At which biaxial strain in the (010) plane does the density of MgCoGeO4 (Imma) come to 5.05 g/cm³, within 0.01 g/cm³? The question was answered with PBEsol calculations carried out in the unnamed code. Runs are available at -0.5, 0, +0.5 and +1 % and at no other settings, which means the setting in question can only be one of these.

The initial run is made at +1 % and gives 5.02 g/cm³. It is known that stretching a crystal usually lowers its density. With the current value too low, this pointed the search toward 0 %, and the run there gave 5.08 g/cm³. A linear estimate from the last two results places the target near +0.50 %. The closest setting available is +0.5 %, where the value is 5.05 g/cm³. After three runs, the setting +0.5 % gives 5.05 g/cm³ and thus meets the target of 5.05 g/cm³.

The following table gathers these runs, ordered as they were performed.

| strain (%) | density (g/cm³) |
|---|---|
| 1 | 5.02 |
| 0 | 5.08 |
| 0.5 | 5.05 |